### Selecting a crystal by maximum atomic spin moment from crystals that contain silver

Among 8 crystals that contain silver, one with a maximum atomic spin moment of 1.793 μB, within 0.030 μB, was sought by calculating candidates in sequence with FLEUR MaX-R8.1 and WC. The geometry of each crystal comes from a prior relaxation with PBE. Earlier calculations give the density of states near the Fermi level for every candidate, as shown below.

```
candidate   structure  DOS within 0.2 eV of the Fermi level (states/eV per atom)
Cd3CoAgPt3       P4mm                                                        0.8
Cd3CoCu3Ag       P4mm                                                        0.6
Co3Ni4Ag         P2/m                                                        1.3
LaV2AgO6       P4/mmm                                                        0.3
Cd3CoAgAu3       P4mm                                                        0.6
AlCoAg           P3m1                                                        0.8
CoCuAgPt         Pmmm                                                        1.3
Nb3CoAgMo3         R3                                                        1.2
```

The choice was guided by earlier results for crystals that contain silver, in which a higher density of states near the Fermi level mostly came with a larger maximum atomic spin moment.

A first calculation for Cd3CoAgPt3 gave 1.664 μB.

The value was too low. Nb3CoAgMo3 has a higher density of states near the Fermi level (1.2 states/eV per atom) and gave 0.921 μB.

With Nb3CoAgMo3, the value moved away from the target instead of toward it, so the density of states near the Fermi level cannot be the only factor. With the result too low, a higher density of states near the Fermi level was called for, and Co3Ni4Ag (1.3 states/eV per atom) came next, giving 1.790 μB.

This crystal is the one that was sought, and the search ended after three runs.